## Finding a crystal with a chosen maximum zone-centre phonon frequency without LO shift among crystals of three elements

Among 8 crystals of three elements, which one reaches a maximum zone-centre phonon frequency without LO shift of 373 cm⁻¹, within 20 cm⁻¹? We calculate the maximum zone-centre phonon frequency without LO shift with r2SCAN in the unnamed plane-wave code, candidate by candidate.

The volume per atom of every candidate is known from earlier calculations. Here they are.

| candidate | structure | volume per atom (Å³) |
|---|---|---|
| Si7SnC8 | Pm | 10.98 |
| GaAl3As4 | R3m | 22.85 |
| InNi4Ge3 | Im-3m | 13.28 |
| WSiC2 | P6_3mc | 11.64 |
| Ni2AsBr | P-4m2 | 18.49 |
| Zr3Te2S | R32 | 22.24 |
| LaBiO4 | C2/c | 14.86 |
| LiNbO3 | R-3 | 11.14 |

For crystals of three elements, volume per atom and maximum zone-centre phonon frequency without LO shift tend to move in opposite directions. A larger volume per atom mostly means a lower maximum zone-centre phonon frequency without LO shift. This trend steers the search. First candidate: Si7SnC8, with a maximum zone-centre phonon frequency without LO shift of 927 cm⁻¹. The result is too high. GaAl3As4 has a larger volume per atom, namely 22.85 Å³. It comes out at 386 cm⁻¹. This is the crystal we were looking for. Its result matches the target, 373 cm⁻¹.